Among 11 crystals of space group I4/mmm, a maximum zone-centre phonon frequency without LO shift of 578.56 cm⁻¹ (tolerance 10.00 cm⁻¹) is sought. Each candidate is calculated in turn with BEEF-vdW using VASP. The table lists the mean nearest-neighbour distance of every candidate, taken from earlier calculations.

| candidate | mean nearest-neighbour distance (Å) |
|---|---|
| Al4Co2AgRu | 2.507 |
| As2SeO2 | 2.328 |
| CuPt2 | 2.690 |
| Sr2SiO4 | 2.052 |
| TaAl3 | 2.727 |
| Ca2SiO4 | 1.964 |
| Sr2PbO4 | 2.227 |
| Bi2SeO2 | 2.553 |
| Ti3Co4 | 2.542 |
| Sb2SeO2 | 2.472 |
| P2SeO2 | 2.220 |

Among crystals of space group I4/mmm, a larger mean nearest-neighbour distance mostly goes with a lower maximum zone-centre phonon frequency without LO shift, according to earlier results. The search uses this.

1. Starting with P2SeO2 gives a maximum zone-centre phonon frequency without LO shift of 447.85 cm⁻¹.
2. The result falls short of the target. Next is a crystal with a smaller mean nearest-neighbour distance, Ca2SiO4 (1.964 Å), which gives 683.06 cm⁻¹.
3. Joining the last two results by a straight line, the target corresponds to a mean nearest-neighbour distance near 2.078 Å. Next is Sr2SiO4, at 2.052 Å, giving 582.61 cm⁻¹.

The target value 578.56 cm⁻¹ is met by this crystal, and the search stops.